Which of 9 crystals of space group Cm has a mean nearest-neighbour distance of 2.514 Å, within 0.020 Å? Candidates are calculated one after another with PET-OMat-S in UPET 0.3.1. The mean atomic mass, already known for each candidate, is listed below.

```
candidate	mean atomic mass (u)
MgCdSe2	73.7
Al4GaBN6	22.7
GaB4P5	26.8
WSiC2	59.0
AlIn2BP4	48.9
AlIn2As2P	72.9
Ge7Sn	78.4
AlGa3In2P6	54.3
Si6GeSn5	69.6
```

The choice is guided by a trend seen in earlier results for crystals of space group Cm: the mean atomic mass and the mean nearest-neighbour distance mostly rise together.

1. The search starts with GaB4P5, for which 2.010 Å is obtained.
2. The result is too low. WSiC2, whose mean atomic mass is higher at 59.0 u, follows and gives 1.921 Å.
3. Contrary to the rule of thumb, WSiC2 lies further from the target, which shows that the mean atomic mass alone does not decide. The search goes on. Since the value is too low, Ge7Sn is calculated next for its higher mean atomic mass of 78.4 u. The result is 2.515 Å.

With three runs made in total, this crystal is identified as the one sought.